# Matching a wanted lattice parameter a for CdS (wurtzite) by adjusting the share of Cd replaced by Mg

Find the share of Cd replaced by Mg for which the lattice parameter a of CdS (wurtzite) is 4.1147 Å, to within 0.0040 Å. The lattice parameter a comes from PBEsol+D3 calculations in SIESTA 5.4.2. The available settings are 0, 16.7, 66.7, 83.3 and 100 %. There are no runs at any other setting.

At 66.7 %, the result is 4.0512 Å. 16.7 % next, since the result is too low and a single run shows no direction. It gives 4.0974 Å. The last step helped but fell short, so 0 % next. It gives 4.1149 Å. This lies within the tolerance of the target, and the search is done. Exactly 4.1147 Å lies at about 0.2 %, interpolated between runs.

Written out in one place, the runs above in the order they were made:

```json
[
  {"share replaced (%)": 66.7, "a (Å)": 4.0512},
  {"share replaced (%)": 16.7, "a (Å)": 4.0974},
  {"share replaced (%)": 0, "a (Å)": 4.1149}
]
```